Using PBEsol in VASP, we look for a crystal with a shear modulus of 25 GPa, within 5 GPa, among 10 crystals of two elements. The candidates are calculated one by one.

We start from the mean nearest-neighbour distance of each candidate, which earlier calculations provide. The values are collected below.

```
candidate,structure,mean nearest-neighbour distance (Å)
FeSi,CsCl type,2.37
NbAs2,C2/m,2.60
Si11Ge,P3m1,2.36
MnCu3,Cu3Au type,2.57
CdCu,P4/mmm,2.72
Mg3Sn,Cu3Au type,3.14
LiI,zinc blende,2.74
Ag3Pt,P6_3/mmc,2.81
TaO,Pm-3m,2.10
W3Mo,Fm-3m,2.73
```

Earlier results tell us something useful here: among crystals of two elements, the shear modulus is mostly lower when the mean nearest-neighbour distance is larger. The choice of candidates follows this trend. The first candidate is NbAs2, and its shear modulus comes out as 98 GPa. We need a lower result, which points to a larger mean nearest-neighbour distance. Mg3Sn, with 3.14 Å, gives 26 GPa. This lies within the tolerance of the target, so we have found our crystal.